**Matching a required elastic constant C12 within a set of crystals that contain molybdenum**

The search covers 11 crystals that contain molybdenum and stops at one whose elastic constant C12 is 151.20 GPa, within 0.60 GPa. Calculations use GFN1-xTB in tblite, one candidate per run. The following table lists the volume per atom for each candidate, taken from earlier calculations.

| candidate | structure | volume per atom (Å³) |
|---|---|---|
| WMoSe2S2 | P-6m2 | 18.207 |
| TaMo3S8 | P-6m2 | 17.648 |
| Mo6SbSe8 | R-3 | 21.070 |
| NbWMo2S8 | P3m1 | 17.149 |
| NbMoS4 | R3m | 16.767 |
| NbWMo2S8 | P-6m2 | 17.160 |
| Ti4MoC5 | R-3m | 9.931 |
| WMoSe4 | P-6m2 | 19.350 |
| NbMo3Se4S4 | P3m1 | 18.162 |
| NbW2MoS8 | P-6m2 | 17.017 |
| TaW2MoS8 | P-6m2 | 17.141 |

In crystals that contain molybdenum, the elastic constant C12 is mostly lower when the volume per atom is larger, as earlier results show. The search uses this trend to pick candidates. First calculated is TaW2MoS8. Its elastic constant C12 comes out as 43.56 GPa. Too low. The next candidate, Ti4MoC5, has a smaller volume per atom of 9.931 Å³ and gives 151.55 GPa. This crystal is the one that was looked for, and the search ends after two runs.